For SnS2 (I-42d), the lattice parameter b depends on the share of Sn replaced by Si. Using PBE in VASP, we search for the share of Sn replaced by Si that gives 8.32 Å, within 0.03 Å. Consider only 0, 25, 50, 75 and 100 %, since runs at any other setting are not possible here.

A first calculation at 25 % gives 8.55 Å.

The first value lies above the target. A second run at 75 % is needed to find the direction, and it yields 8.20 Å.

Drawing a straight line through the last two results puts the target near 58 %. The closest setting available is 50 %. It gives 8.32 Å.

This lies within the tolerance, and the search ends.

The runs described above are listed below in the order in which they were made.

```
share replaced (%)  b (Å)
25                   8.55
75                   8.20
50                   8.32
```